Exercise: finding a target minimum direct gap among crystals that contain carbon

The task is to find, among 12 crystals that contain carbon, one with a minimum direct gap of 6.4 eV within 0.2 eV. Candidates are calculated one after another using PBE in CP2K 2026.2. Each crystal structure was first relaxed with PBEsol, and the calculations were then performed on the relaxed structures. For every candidate, the mean atomic mass is already known and is given in the following table.

| candidate | mean atomic mass (u) |
|---|---|
| ZrSiC2 (P3m1) | 35.8 |
| SiCO4 (P6_3) | 17.3 |
| CO2 (P6_422) | 14.7 |
| HfSi4C5 (P3m1) | 35.1 |
| Al4C3 (R-3m) | 20.6 |
| Ge2CN4 (Aea2) | 30.5 |
| Si3C3N8 (P-6) | 16.6 |
| Si7SnC8 (P3m1) | 25.7 |
| HfSi3C4 (P3m1) | 38.8 |
| Al2CS (P3m1) | 24.5 |
| Si5SnC6 (Cm) | 27.6 |
| Si2SnCO8 (P3m1) | 26.2 |

Previous work on crystals that contain carbon shows that a higher mean atomic mass mostly comes with a smaller minimum direct gap, which gives us a sensible order in which to try the candidates.

The first candidate is Ge2CN4, whose minimum direct gap comes out at 3.5 eV.

Too low. A lower mean atomic mass should help, so SiCO4 is next, with a mean atomic mass of 17.3 u. It gives 6.3 eV.

The target of 6.4 eV is met within the tolerance, so this is the crystal we wanted.